The volume per atom of Pd3PtSi4 (Pm) was to be brought to 15.15 Å³, within 0.02 Å³, by choosing the biaxial strain in the (010) plane. Each run used PET-MAD-S 1.6 in UPET 0.3.1. Runs were possible only at 0, +1.2, +2.4 and +3.6 %.

The first run, at 0 %, gave 14.83 Å³. The last value came out too low. As stretching a crystal usually gives it more volume, the appropriate side was clear, and +2.4 % produced 15.05 Å³. A straight line through the last two runs reached the target at about +3.5 %. The nearest available setting, +3.6 %, gave 15.15 Å³. With 15.15 Å³ at +3.6 %, the target of 15.15 Å³ was reached after three runs.